This search looks for a band gap of 3.55 eV, within 0.10 eV, among 10 crystals that contain aluminium. Each candidate is calculated in turn with PBEsol+D3(BJ) in GPAW. We used structures relaxed previously with PBEsol.

Each candidate is listed with its known mean atomic mass.

```
candidate          mean atomic mass (u)
AlIn4As5 (Cm)                        86
Al2CdSe4 (I-4)                       69
MgAl4CdO8 (F-43m)                    27
Al2GaAsN2 (I-4m2)                    38
Al3SbAs2 (P3m1)                      59
Al2GaInN4 (Pm)                       37
Al3InO6 (Cm)                         29
Al4SbAs2P (Pm)                       51
AlGaInN3 (Cm)                        42
GaAlP2 (P-4m2)                       40
```

Previous results on crystals that contain aluminium indicate that the band gap is mostly smaller where the mean atomic mass is higher. The search relies on this trend.

GaAlP2 is calculated first. The result is 1.51 eV.

This falls short of the target. The next candidate has a lower mean atomic mass. We choose MgAl4CdO8, with 27 u, which yields 3.50 eV.

The search is complete after two runs, as this crystal meets the target within the tolerance.